**SnSe2 (single layer): setting the electron affinity by biaxial strain in its plane**

We look for the biaxial strain in its plane that gives SnSe2 (single layer) an electron affinity of 5.18 eV, to within 0.01 eV. Each run is a PBE calculation in GPAW. Each run must use one of the listed settings. These are -1.2, 0, +1.2 and +2.4 %.

Run one is at 0 %. It yields 5.25 eV. The result is too high. One run says nothing about direction. So −1.2 % is tried. The result is 5.18 eV. It meets the tolerance. In total the search took two runs.